Which of the crystals with the half-Heusler structure has the wanted shear modulus

There are 11 crystals with the half-Heusler structure to choose from. The aim is a shear modulus of 51.7 GPa, within 1.0 GPa. Candidates are calculated one after the other with PET-OMAD-S in UPET.

For each candidate, earlier calculations provide the mean nearest-neighbour distance. The table collects these values.

| candidate | mean nearest-neighbour distance (Å) |
|---|---|
| LuNiSb | 2.69 |
| NaLiSe | 2.79 |
| YPtAs | 2.75 |
| LuPdSb | 2.79 |
| PdPtSi | 2.45 |
| HfPdSn | 2.72 |
| LiMgN | 2.15 |
| InTlPt | 2.80 |
| LuPtSb | 2.80 |
| ScPtSb | 2.73 |
| NbRuSi | 2.53 |

Among crystals with the half-Heusler structure, a larger mean nearest-neighbour distance mostly goes with a lower shear modulus. Earlier results show this. We use it to choose the next candidate.

The first crystal tried is LuPdSb. The result is 40.6 GPa.

The result is too low. The search moves to a smaller mean nearest-neighbour distance. The next candidate is LuNiSb, at 2.69 Å. It yields 54.2 GPa.

A straight line through the last two results puts the target at a mean nearest-neighbour distance of about 2.71 Å. Among the remaining candidates, HfPdSn comes nearest, at 2.72 Å. It gives 52.0 GPa.

The value meets the target of 51.7 GPa. The search ends with this crystal.